Adjusting the strain along [100] under uniaxial stress to obtain a target mean nearest-neighbour distance for PbZrO3 (Amm2)

To locate the strain along [100] under uniaxial stress giving a mean nearest-neighbour distance of 2.093 Å (within 0.001 Å) for PbZrO3 (Amm2), a series of PBE calculations was run in GPAW. The grid of settings comprised -2.4, -1.6, -0.8 and 0 % only.

A first calculation was made at -1.6 % and gave 2.097 Å.
Because stretching a crystal usually moves its atoms apart, and the result up to that point was too high, -2.4 % was chosen next. It gave 2.093 Å.
This was within the tolerance, and the search ended.